This section records a search among 11 crystals of the CdI2 type for one with a density of states near the Fermi level of 0.233 states/eV per atom, with a tolerance of 0.020 states/eV per atom. Candidates are calculated one after another with r2SCAN+D3(BJ) using GPAW. Earlier calculations provide the volume per atom of every candidate, as listed in the following table.

| candidate | volume per atom (Å³) |
|---|---|
| PtSe2 | 20.77 |
| NbTe2 | 26.56 |
| CuCl2 | 19.72 |
| VS2 | 16.91 |
| ZrTe2 | 30.49 |
| VSe2 | 19.72 |
| SnTe2 | 30.49 |
| PdSe2 | 19.73 |
| TiSe2 | 21.68 |
| PtTe2 | 24.50 |
| TaS2 | 19.29 |

In earlier results for crystals of the CdI2 type, a lower density of states near the Fermi level was mostly found where the volume per atom was larger. This relation, limited to crystals of the CdI2 type, is used to select candidates. For CuCl2, the first candidate, the density of states near the Fermi level comes out at 1.194 states/eV per atom. The result is above the target, which points to a crystal with a larger volume per atom. ZrTe2, whose volume per atom is 30.49 Å³, gives 0.222 states/eV per atom. This is the crystal sought, as its value is close enough to 0.233 states/eV per atom.